### Finding the right biaxial strain in the (100) plane for a target mean nearest-neighbour distance of SiGe3O8 (P2/m)

Using PBE in GPAW 26.7.0, we search for the biaxial strain in the (100) plane that gives SiGe3O8 (P2/m) a mean nearest-neighbour distance of 1.8663 Å, within a tolerance of 0.0010 Å. In this set of calculations, runs are possible at -1, 0, +1 and +2 % and nowhere in between.

We start at −1 % and get 1.8527 Å. The current value is too low. From physics, stretching a crystal usually moves its atoms apart, so the search moves on to 0 %. The result is 1.8593 Å.

A straight line through the last two runs reaches the target at about +1.1 %. The nearest available setting is +1 %, and it gives 1.8664 Å. This lands close enough to 1.8663 Å, and we stop.